# Screening of crystals of three elements for a target mean nearest-neighbour distance

Among 14 crystals of three elements, the aim was to find one with a mean nearest-neighbour distance of 2.080 Å within 0.030 Å. The mean nearest-neighbour distance was calculated for one candidate at a time with PW91 in SIESTA 5.4.2.

The table below lists the mean atomic mass, known in advance for each candidate.

\begin{tabular}{lr}
\hline
candidate & mean atomic mass (u) \\
\hline
Ni3PtPb4 (R3m) & 150.0 \\
MgCdTe2 (P3m1) & 98.0 \\
HfNbN (P3m1) & 95.1 \\
GaSbP2 (P3m1) & 63.4 \\
GaInO3 (R3c) & 46.5 \\
CsNbF6 (R-3) & 42.5 \\
Sc2BN3 (P-3m1) & 23.8 \\
Al2NiRu (Cmmm) & 53.4 \\
MgSiN2 (R3m) & 20.1 \\
Fe2TeSe (P-3m1) & 79.6 \\
AlInAs2 (P-6m2) & 72.9 \\
ZnCdTe2 (R3m) & 108.2 \\
Sn8Se5S3 (C2/m) & 90.0 \\
AlIn4As5 (I-4) & 86.1 \\
\hline
\end{tabular}

Earlier results for crystals of three elements had shown a tendency for those with a higher mean atomic mass to have a larger mean nearest-neighbour distance as well, and the search made use of this.

Starting with Ni3PtPb4, we obtained 2.737 Å.

The value was above the target. A crystal with a lower mean atomic mass, AlIn4As5 at 86.1 u, was calculated next and yielded 2.591 Å.

As the last result was too high, the search moved to a lower mean atomic mass and took CsNbF6 (42.5 u), giving 2.076 Å.

This matched the target of 2.080 Å within the tolerance, so this crystal was the one being looked for.